### Matching a chosen band gap within crystals that contain germanium

Which of 12 crystals that contain germanium has a band gap of 1.447 eV, to within 0.200 eV? The band gap is calculated with HSE06@PBE in GPAW, one candidate at a time. The structures had been relaxed beforehand with r2SCAN.

Below are the candidates and their already known mean atomic mass.

```json
[
  {"candidate": "GeSnSe2", "structure": "Cmc2_1", "mean atomic mass (u)": 87},
  {"candidate": "GeP2H5CI3", "structure": "Amm2", "mean atomic mass (u)": 44},
  {"candidate": "SiGe", "structure": "C2/c", "mean atomic mass (u)": 50},
  {"candidate": "SiGeO4", "structure": "P2/c", "mean atomic mass (u)": 27},
  {"candidate": "Ge2SnTe3", "structure": "Immm", "mean atomic mass (u)": 108},
  {"candidate": "Zn2GeSnO6", "structure": "C2/m", "mean atomic mass (u)": 42},
  {"candidate": "SiGeO4", "structure": "P6_3", "mean atomic mass (u)": 27},
  {"candidate": "GeC5", "structure": "P3m1", "mean atomic mass (u)": 22},
  {"candidate": "SiGeSn2Se4S4", "structure": "C2", "mean atomic mass (u)": 65},
  {"candidate": "Li2MoGeO6", "structure": "R-3", "mean atomic mass (u)": 28},
  {"candidate": "Si3Ge", "structure": "R3m", "mean atomic mass (u)": 39},
  {"candidate": "GeSn3O8", "structure": "Pmmm", "mean atomic mass (u)": 46}
]
```

Earlier results suggest a rule for crystals that contain germanium. Those with a higher mean atomic mass mostly show a smaller band gap, and the next candidate is picked accordingly.

SiGe is calculated first and gives 1.060 eV. The result falls short. Choosing a lower mean atomic mass leads to GeP2H5CI3 (44 u), which gives 1.555 eV. Having found the crystal that meets the target, the search stops after two runs.